Sought: a crystal among 8 single layers with an electron affinity of 5.36 eV, to within 0.07 eV. Calculations use PBEsol+SOC in VASP 6.6.1, one candidate after another. Geometries come from a prior relaxation with PBEsol. Earlier calculations supply the band gap for all candidates, which are listed here.

| candidate | band gap (eV) |
|---|---|
| AuBr | 0.33 |
| W3Te2S4 | 1.26 |
| AgBr | 1.64 |
| HfSnS4 | 0.22 |
| SnSeS | 0.82 |
| Al2SeS | 1.98 |
| ZrSeS | 0.34 |
| CuBr | 1.56 |

Earlier results for single layers link band gap and electron affinity: where the band gap is larger, the electron affinity is mostly smaller. This rule guides the search.

Calculated first, W3Te2S4 gives an electron affinity of 3.57 eV. The value falls short, so the next candidate has a smaller band gap: HfSnS4 (0.22 eV), giving 6.25 eV. That is too high, so a crystal with a larger band gap comes next: SnSeS, with 0.82 eV. It gives 5.31 eV. Its result matches the target of 5.36 eV within the tolerance, and the search stops after three runs.